Among 14 crystals of three elements, I looked for one with a basal-plane lattice thermal conductivity at 300 K of 36 W/(m K), give or take 2 W/(m K). Each candidate was calculated separately with PET-OMAD-S in UPET 0.3.1. The table below lists the transverse speed of sound of each candidate, as known from earlier calculations.

| candidate | transverse speed of sound (km/s) |
|---|---|
| BaLiAs (P-6m2) | 2.11 |
| ScAlN2 (P-4m2) | 4.26 |
| Al2GaAs3 (P3m1) | 2.94 |
| MgZn2Te3 (P3m1) | 1.89 |
| CdZnS2 (P-4m2) | 2.30 |
| CdZnS2 (P3m1) | 2.25 |
| Al2GaSb3 (P3m1) | 2.44 |
| AlGa4P5 (I-4m2) | 3.41 |
| AlCuO2 (P6_3/mmc) | 3.87 |
| MgCdO2 (I-42d) | 2.46 |
| K4BeP2 (R-3m) | 1.88 |
| Al2GaP3 (P3m1) | 3.83 |
| ZnCdTe2 (P3m1) | 1.73 |
| Cu3SbTe4 (I-42m) | 1.66 |

For crystals of three elements, earlier results suggest that those with a higher transverse speed of sound mostly have a higher basal-plane lattice thermal conductivity at 300 K too. That helps narrow down which candidate to try.

Al2GaSb3 comes first, at 33 W/(m K). Too low. Moving to a higher transverse speed of sound, the next candidate is MgCdO2 (2.46 km/s), which gives 14 W/(m K). MgCdO2 went in the opposite direction to what the transverse speed of sound suggested, so the transverse speed of sound is only a rough guide. Since the result is below the target, I picked a crystal with a higher transverse speed of sound, AlGa4P5 with 3.41 km/s, and got 49 W/(m K). The linear estimate from the last two results is a transverse speed of sound of about 3.06 km/s. Al2GaAs3 comes closest among those left, with 2.94 km/s, and gives 36 W/(m K). Al2GaAs3 comes out at 36 W/(m K), which is close enough to 36 W/(m K). The search took four runs.